## Crystals of space group P3m1 screened by effective hole mass

Here the question is which of 10 crystals of space group P3m1 reaches an effective hole mass of 0.4 mₑ, give or take 0.1 mₑ. The effective hole mass is computed for one candidate at a time, with rVV10 in the unnamed plane-wave code. Earlier calculations provide the band gap of all candidates, listed here.

| candidate | band gap (eV) |
|---|---|
| Sc3GeSbSe7 | 0.844 |
| ZnPbTe2 | 0.334 |
| SiGe | 0.485 |
| ScGeSnSbSe5 | 0.509 |
| Sn3I5Br | 1.508 |
| MgHfGe2O5 | 0.778 |
| Sn4SeS7 | 0.884 |
| GeBi3SbTe7 | 0.318 |
| Si7GeC8 | 2.121 |
| ScGeSnSbSeS4 | 0.651 |

The choice is guided by earlier results for crystals of space group P3m1, in which a larger band gap mostly goes with a larger effective hole mass. Starting with Sn4SeS7, we obtain 0.7 mₑ. The result lies above the target, so we pick MgHfGe2O5, whose band gap of 0.778 eV is smaller. Its result is 4.4 mₑ. MgHfGe2O5 does not follow the rule of thumb, since its result lies further from the target. So the band gap is not all that counts, and the search continues. Since the result is above the target, the next candidate should have a smaller band gap. We choose ZnPbTe2 (0.334 eV), which gives 0.4 mₑ. This crystal therefore meets the target of 0.4 mₑ, and the search is complete.